Search over shear strain between [1-100] and [11-20] for a chosen mean nearest-neighbour distance of C (P6_3/mmc)

I looked for the shear strain between [1-100] and [11-20] that gives C (P6_3/mmc) a mean nearest-neighbour distance of 1.4075 Å, allowing 0.0006 Å either way. The calculations use GFN1-xTB in tblite 0.8.0. The available runs cover 0, +1.12, +2.25 and +3.38 % and nothing in between.

The run at +1.12 % comes out at 1.4152 Å.

That is too high, and one run does not tell me which way to go, so I try +3.38 % next. It gives 1.4079 Å.

That is within the tolerance, so I ended the search here after two runs.